Target: a Debye temperature of 133.6 K for KI (rock salt), within 4.0 K. The share of K replaced by Li is varied in PET-OMAD-S runs with UPET. Calculations can be done at 0, 25, 75 and 100 % and at no other settings.

At 0 %, the first run gives 123.5 K. The opening run took the outermost setting and fell short of the target. This leaves a single direction open. Moving to 75 % gives 171.2 K. Drawing a straight line through the last two results puts the target near 16 %. The closest available setting is 25 %, which gives 135.3 K. This meets the target of 133.6 K within tolerance, and no further runs are needed.